To find the share of Y replaced by Lu at which Y3AlN (Pm-3m) has a density of 6.8 g/cm³ (within 0.3 g/cm³), calculations were run with MACE-MPA-0 using MACE. The settings covered by the runs are 0, 33.3, 66.7, 83.3 and 100 %. No other settings can be checked with this data.

The first setting tried is 100 %, and the result is 9.4 g/cm³. The search started at one end of the available settings. That first value is too high, so the remaining candidates all lie on one side, and 83.3 % comes next. Its result is 8.6 g/cm³. Drawing a straight line through the last two results puts the target near 46 %. The closest setting that can be used is 33.3 %, and it gives 6.1 g/cm³. With the target somewhere between the results at 33.3 % and 83.3 %, the next setting is 66.7 %, and the result is 7.7 g/cm³. Between the neighbouring settings 33.3 % and 66.7 %, the result passes through the target of 6.8 g/cm³. Neither of the two results is within the tolerance, however, so no setting is accepted. The closest result comes from 33.3 % and is 6.1 g/cm³. A linear estimate places the target at about 48 %.

The runs described above are summarised in the table below, in the order in which they were performed.

```
share replaced (%)  density (g/cm³)
100                             9.4
83.3                            8.6
33.3                            6.1
66.7                            7.7
```